Target: a volume per atom of 10.59 Å³ for Zr3HfO8 (P-42m), to within 0.02 Å³. Variable: biaxial strain in the (001) plane. Calculations: LDA, SIESTA. Calculations are available only at -1, 0, +1 and +2 %.

The search begins at 0 % with a result of 10.74 Å³. The result is too high. The next setting, -1 %, was taken on the side indicated by the fact that stretching a crystal usually gives it more volume. It gave 10.58 Å³. This is within the tolerance of the target, and the search ends. Interpolation between the runs puts the exact value of 10.59 Å³ at about -0.94 %.